This search looked for the strain along [0001] under uniaxial stress that brought the transverse strain of ZrHfTiN3 (P3m1) to 0.177 %, within 0.030 %, using SevenNet-l3i5 calculations in SevenNet 0.13.0. Only -1, -0.5, +0.5 and +1 % were available as settings for the runs.

The first calculation was done at -1 % and gave 0.335 %. The last value was too high. The next setting, -0.5 %, was taken from the side indicated by the fact that a crystal that is stretched in one direction usually shrinks across it, and the run gave 0.166 %. Since this lay within the tolerance, the search was complete. Exactly 0.177 % would have been reached at about -0.533 %, interpolating between the runs.